# Selection of a crystal by density of states near the Fermi level from films with (110) faces

The task was to identify which of 13 films with (110) faces has a density of states near the Fermi level of 0.714 states/eV per atom within 0.040 states/eV per atom. The density of states near the Fermi level was computed successively for individual candidates with optB88-vdW in CP2K 2026.2. Values of the mean nearest-neighbour distance from earlier calculations are collected for all candidates in the following table.

```
candidate      crystal structure                     film  mean nearest-neighbour distance (Å)
CuPd2(110)                     –   8 Å, Cu at the surface                                 2.60
TaC(110)                       –   8 Å, Ta at the surface                                 2.04
PtW(110)                  P4/mmm                   11.6 Å                                 2.67
TiMoN(110)                I4_1md                    4.4 Å                                 1.97
Zr2Ta3C5(110)                  –   8 Å, Zr at the surface                                 2.06
Ta3Nb2C5(110)                  –   8 Å, Nb at the surface                                 2.05
LaSc2S3(110)                   –  11 Å, La at the surface                                 2.59
LuSc2S3(110)                   –  11 Å, Lu at the surface                                 2.57
NaBi(110)                 P4/mmm                    7.3 Å                                 3.44
Ti2Ta3C5(110)                  –   8 Å, Ti at the surface                                 2.02
Pd(110)                        –   8 Å, Pd at the surface                                 2.73
ScS(110)                       –  11 Å, Sc at the surface                                 2.53
Sc2InS3(110)                   –  11 Å, In at the surface                                 2.59
```

The choice of candidates was guided by earlier results for films with (110) faces, in which a larger mean nearest-neighbour distance mostly goes with a higher density of states near the Fermi level.

The first candidate, Zr2Ta3C5(110), gives a density of states near the Fermi level of 0.268 states/eV per atom. As the result falls short of the target, we turned to a crystal with a larger mean nearest-neighbour distance, namely ScS(110) (2.53 Å), which yields 0.511 states/eV per atom. With the value below the target, the search moved to PtW(110), a crystal with a larger mean nearest-neighbour distance (2.67 Å), which gives 0.884 states/eV per atom. Fitting a straight line to the last two points, the target corresponds to a mean nearest-neighbour distance near 2.61 Å. CuPd2(110), at 2.60 Å, is the nearest candidate left and yields 1.385 states/eV per atom. The result for CuPd2(110) runs counter to the rule of thumb, and the mean nearest-neighbour distance therefore cannot be the only consideration. As the result exceeds the target, we turned to a crystal with a smaller mean nearest-neighbour distance, namely LaSc2S3(110) (2.59 Å), which yields 0.723 states/eV per atom. The result lies within the tolerance, and this crystal is therefore the one sought.